**Screening crystals that contain gallium by mean nearest-neighbour distance**

We now seek, among 11 crystals that contain gallium, a crystal with a mean nearest-neighbour distance of 2.436 Å, allowing 0.030 Å. The mean nearest-neighbour distance is obtained with PBEsol+D3 in SIESTA for one candidate after another. Before any calculation, we have the mean atomic mass of each candidate, as listed below.

```
candidate    structure  mean atomic mass (u)
GaAlSb2           P3m1                  85.1
Ga2TeSe           P3m1                  86.5
Ga2InAs3        P6_3mc                  79.8
GaSbTeSe2          R3m                  95.4
Ga3SbP2           Imm2                  65.5
GaAl3N4          P-43m                  25.8
GaInN2            P3m1                  53.1
Ga6SbAs2P3          Cm                  65.2
GaIn3Bi2As2      P-4m2                 122.7
Ga2TeSe            R3m                  86.5
GaIn2Sb3          Imm2                 110.8
```

The choice is guided by what earlier results show for crystals that contain gallium: a higher mean atomic mass usually comes with a larger mean nearest-neighbour distance. For Ga2InAs3, the first candidate, the calculation gives a mean nearest-neighbour distance of 2.488 Å. To bring the value down, we move to a lower mean atomic mass and take Ga6SbAs2P3, at 65.2 u. The calculation gives 2.394 Å. A straight line through the last two points meets the target at a mean atomic mass of about 71.7 u. The nearest candidate left, Ga3SbP2 with 65.5 u, gives 2.399 Å. At this point the search ends without a match. The results so far, together with the rule that guided the search, indicate that the crystal we want should have a mean atomic mass between 65.5 u and 79.8 u. None of the untried candidates falls in that range. The closest result came from Ga3SbP2, at 2.399 Å.